Which of 12 crystals of two elements has a volume per atom of 49.5 Å³, within 0.5 Å³? The volume per atom is calculated for one candidate at a time. The calculations use PBE in VASP. No calculation is needed for the mean atomic mass. It is known for every candidate, as listed.

| candidate | structure | mean atomic mass (u) |
|---|---|---|
| Si2Ge | I4_1/amd | 43 |
| MoH4 | P6/mmm | 20 |
| Si3B5 | P1 | 17 |
| Rb2Pt | P1 | 122 |
| BP2 | P4_222 | 24 |
| Ti2B3 | P-6m2 | 26 |
| Be2Cd | Immm | 43 |
| Na2S3 | R-3m | 28 |
| Al2P3 | P-4m2 | 29 |
| GaP | P4_32_12 | 50 |
| Mn3B4 | F-43m | 30 |
| CdSe | CsCl type | 96 |

Among crystals of two elements, a higher mean atomic mass mostly goes with a larger volume per atom. Earlier results show this. We use it to pick the next candidate.

Si3B5 is calculated first. The result is 10.9 Å³. This lies below the target. A higher mean atomic mass should help. Rb2Pt is taken next, with a mean atomic mass of 122 u. The result is 49.8 Å³. The search ends here. This crystal is the one sought.